The aim is to find, among 14 crystals that contain barium, one with a maximum zone-centre phonon frequency without LO shift of 725 cm⁻¹ within 30 cm⁻¹. Candidates are calculated one by one using WC in SIESTA 5.4.2. The mean atomic mass of each candidate is already known and is listed below.

```
candidate           mean atomic mass (u)
BaLi2O2 (I4_1/amd)                    37
BaCa2PbO (P4/mmm)                     88
BaInBi (P6_3/mmc)                    154
Ba2YTaO6 (C2/m)                       64
BaSrHf2O6 (Fm-3m)                     68
BaCa2PbSe (P4/mmm)                   101
BaLi2Se2 (I4/mmm)                     62
BaSi2 (CdI2 type)                     64
BaPbCl6 (R-3m)                        70
Ba3SnO (Pm-3m)                       109
BaAu2Se2 (I4/mmm)                    138
BaSi2 (P4_332)                        64
Ba2BiSbO6 (R-3)                       70
Ba2TiPbO6 (Fm-3m)                     63
```

In earlier results for crystals that contain barium, crystals whose mean atomic mass is higher mostly have a maximum zone-centre phonon frequency without LO shift that is lower. This trend steers the search.

First, BaPbCl6 is calculated, giving 264 cm⁻¹. Too low. The next choice is BaLi2O2, whose mean atomic mass of 37 u is lower, and it yields 740 cm⁻¹. This crystal meets the target of 725 cm⁻¹, which concludes the search after two runs.